At which pressure does the volume per atom of TaW2Mo2C5 (P3m1) reach 10.54 Å³, within 0.01 Å³? Calculations with r2SCAN in the unnamed plane-wave code answer this. We can compute the crystal only at 0, 1.5, 3, 4.5 and 6 GPa.

The search opens at 0 GPa with a result of 10.58 Å³.

So far the result is too high, and physics points the way: pressure lowers the volume per atom. The search therefore tries 1.5 GPa and obtains 10.54 Å³.

This result lies close enough to the target of 10.54 Å³, and the search ends after two runs.